## Control of minimum optical phonon frequency in Si (Ia-3) by pressure

This section searches for the pressure that gives Si (Ia-3) a minimum optical phonon frequency of 150.5 cm⁻¹, with a tolerance of 0.7 cm⁻¹. All runs use WC, as implemented in GPAW 26.7.0. The available settings are limited to 0, 1.5, 3 and 4.5 GPa.

A first calculation at 0 GPa gives 151.9 cm⁻¹. The value from the first run, at the end of the range, is too high. The search therefore continues on the one remaining side with 1.5 GPa, which yields 148.2 cm⁻¹. Since 150.5 cm⁻¹ falls between the results for the neighbouring settings 0 GPa and 1.5 GPa, and neither result is within the tolerance, no setting is accepted. The closest is 0 GPa, with 151.9 cm⁻¹. A straight line through both results meets the target at about 0.6 GPa.